Finding a target elastic constant C11 among crystals that contain nitrogen

Which of these 10 crystals that contain nitrogen has an elastic constant C11 of 181 GPa, within 10 GPa? Each candidate is calculated in turn, with PET-OMAD-S in UPET 0.3.1.

We start from known values. Earlier calculations give the following formation energy for the candidates:

```
candidate     structure  formation energy (eV/atom)
ZrHf2CN2           P3m1                       −1.69
HfVCN               R3m                       −1.14
ScAlIn2N4          R-3m                       −0.69
Al2GaAs2N         I-4m2                       −0.46
ScAl2InN4           I-4                       −1.14
TaN           rock salt                       −1.08
ZrSiN2           P4/mmm                       −0.77
ZrHfTi2Nb2N6       P3m1                       −1.69
MgZr2N3Cl        P4/mmm                       −1.57
Ga3In3As2N4        P3m1                       −0.05
```

The choice rests on earlier results for crystals that contain nitrogen. In these, the elastic constant C11 mostly falls as the formation energy rises.

1. First candidate: ZrHf2CN2, giving 438 GPa.
2. Since the result is too high, the next candidate has a higher formation energy. This is ZrSiN2, with −0.77 eV/atom. Its result: 360 GPa.
3. The result is above the target. So the next pick is Al2GaAs2N, with a higher formation energy of −0.46 eV/atom. It gives 174 GPa.

The result is within the tolerance. The search ends with this crystal.